## Finding the strain along [110] under uniaxial stress that gives NaBiS2 (I4_1/amd) a target volume per atom

This search asks at which strain along [110] under uniaxial stress the volume per atom of NaBiS2 (I4_1/amd) reaches 22.977 Å³, within 0.006 Å³. PBEsol calculations in VASP 6.6.1 answer it. A run is possible at -0.5, 0, +0.5 and +1 %, and at no setting in between or beyond.

Starting at −0.5 %, the calculation gives 22.891 Å³. The current value is too low, and stretching a crystal usually gives it more volume. The search therefore continues with 0 %, where it finds 22.932 Å³. A straight line through the two latest runs hits the target at roughly +0.55 %. At +0.5 %, the nearest available setting, the result is 22.973 Å³. This value falls within the tolerance of the target, so the search ends here after three runs.

This table collects the runs described so far and keeps their order of execution.

\begin{tabular}{lr}
\hline
strain (\%) & volume per atom (Å³) \\
\hline
-0.5 & 22.891 \\
0 & 22.932 \\
0.5 & 22.973 \\
\hline
\end{tabular}